Among 13 crystals that contain gallium, which one reaches a volume per atom of 16.2 Å³, within 0.4 Å³? We calculate the volume per atom with PBEsol in Quantum ESPRESSO, candidate by candidate.

We already know the mean atomic mass of every candidate. It is listed below:

```json
[
  {"candidate": "Ga2O3", "structure": "C2/c", "mean atomic mass (u)": 37},
  {"candidate": "Al3Ga3As2P4", "structure": "Cm", "mean atomic mass (u)": 47},
  {"candidate": "KGa3", "structure": "Fm-3m", "mean atomic mass (u)": 62},
  {"candidate": "GaIn5Sb3AsP2", "structure": "Pm", "mean atomic mass (u)": 95},
  {"candidate": "AlGaSe3", "structure": "Cm", "mean atomic mass (u)": 67},
  {"candidate": "Ga4SbAs2P", "structure": "Pm", "mean atomic mass (u)": 73},
  {"candidate": "Ga2AsN", "structure": "Cm", "mean atomic mass (u)": 57},
  {"candidate": "AlGa3In4N8", "structure": "P-4", "mean atomic mass (u)": 50},
  {"candidate": "AlGa5SbN5", "structure": "P3m1", "mean atomic mass (u)": 47},
  {"candidate": "GaGe", "structure": "wurtzite", "mean atomic mass (u)": 71},
  {"candidate": "BaGa2O4", "structure": "Cc", "mean atomic mass (u)": 49},
  {"candidate": "AlGa5PN5", "structure": "P3m1", "mean atomic mass (u)": 40},
  {"candidate": "ScGaN2", "structure": "Pmc2_1", "mean atomic mass (u)": 36}
]
```

Earlier results on crystals that contain gallium help here. Where the mean atomic mass is higher, the volume per atom is mostly larger. The next candidate is chosen on this basis.

The first candidate is ScGaN2. Its volume per atom comes out as 12.6 Å³.

We are below the target. We pick a crystal with a higher mean atomic mass. That is AlGa5SbN5, with 47 u, and it gives 13.6 Å³.

The linear estimate from the last two results is a mean atomic mass of about 76 u. Among the remaining candidates, Ga4SbAs2P is nearest, with 73 u. The result is 23.4 Å³.

Drawing a straight line through the last two results gives about 54 u for the mean atomic mass. Of those left, Ga2AsN (57 u) is nearest: 16.4 Å³.

With 16.4 Å³, Ga2AsN reaches the target of 16.2 Å³. The search ends after four runs.